We searched for the biaxial strain in the (001) plane at which the density of In2AuSb2 (P-1) equals 9.144 g/cm³ to within 0.020 g/cm³. All runs used PBEsol as implemented in VASP. Calculations are available only at -1.5, -0.75, 0, +0.75 and +1.5 %.

We started at 0 % and obtained 9.057 g/cm³.
So far the result is too low. It is known that stretching a crystal usually lowers its density. The search therefore moves to -0.75 %. There the value is 9.143 g/cm³.
This lies within the tolerance of the target value. No further runs are needed.